I sought, among 12 crystals that contain aluminium, a crystal with a Young's modulus of 230 GPa within 8 GPa. The Young's modulus was computed with SevenNet-l3i5 in SevenNet, one candidate at a time. For each candidate I already have the mean nearest-neighbour distance from previous calculations, which the following table lists.

| candidate | mean nearest-neighbour distance (Å) |
|---|---|
| Al3Ga3Ni2Pt2 (Pm) | 2.498 |
| AlN (zinc blende) | 1.906 |
| AlGa2InSb2AsP (Cm) | 2.515 |
| LuAl4In3O12 (R3) | 1.950 |
| AlB2SbP2 (P3m1) | 2.116 |
| Al2Cu2Pt (R3m) | 2.564 |
| ZrAl6W (C2/m) | 2.703 |
| VAl3O6 (R-3) | 1.889 |
| Al3InN4 (P-43m) | 1.950 |
| AlGaS3 (R-3) | 2.396 |
| AlFe2Mo (Heusler) | 2.535 |
| Sc5Al2N7 (C2/m) | 2.116 |

In earlier results for crystals that contain aluminium, the mean nearest-neighbour distance and the Young's modulus have mostly moved in opposite directions, a larger mean nearest-neighbour distance going with a lower Young's modulus. I follow this trend in picking the next candidate. The search starts with AlGaS3. Its Young's modulus is 75 GPa. Too low. The next choice is therefore VAl3O6, with a smaller mean nearest-neighbour distance of 1.889 Å. Its result is 270 GPa. This is too high, so I turned to a crystal with a larger mean nearest-neighbour distance: LuAl4In3O12, whose mean nearest-neighbour distance is 1.950 Å. It gives 231 GPa. This is the crystal I was looking for, so the search ends here, after three runs.